### The biaxial strain in the (11-20) plane required for a given volume per atom of In2O3 (R-3c)

This entry determines the biaxial strain in the (11-20) plane at which In2O3 (R-3c) attains a volume per atom of 12.89 Å³, within a tolerance of 0.02 Å³. The calculations use PBEsol and were run in VASP. Calculations can be performed only at the following settings: -1.5, -0.75, 0, +0.75 and +1.5 %.

The initial run is made at 0 %. It gives 12.79 Å³. The next run uses +0.75 % and gives 12.89 Å³. This setting was chosen because the value so far was too low, and stretching a crystal usually gives it more volume. This result agrees with the target of 12.89 Å³ within the tolerance, and the search ends after two runs.